Task: find the share of Ni replaced by Ru at which the lattice parameter a of NiSi2 (fluorite) reaches 5.674 Å, within 0.010 Å. Each trial is a PBE calculation in Quantum ESPRESSO 7.5. For this exercise, the available settings are limited to 0, 25, 50, 75 and 100 %.

The search begins at 75 %, which gives 5.611 Å. With the result below the target and only one run done, the direction is unclear. A run at 25 % gives 5.494 Å. The direction has to be reversed, so the next run is at 100 %, which yields 5.677 Å. With this, the result is within the tolerance and we stop after three runs.